For GeS2 (single layer), the strain along the line at right angles to a shortest lattice vector under uniaxial stress is varied until the mean nearest-neighbour distance comes within 0.0008 Å of 2.2348 Å, with each setting calculated in GPAW 26.7.0 at the PBEsol level. Runs are restricted to the settings -1.5, 0, +1.5 and +3 %.

Starting at 0 %, the first result is 2.2421 Å. Because stretching a crystal usually moves its atoms apart and the current value is too high, -1.5 % is chosen for the next run. It yields 2.2348 Å. This is within the tolerance around the target of 2.2348 Å, and the search is ended after two runs.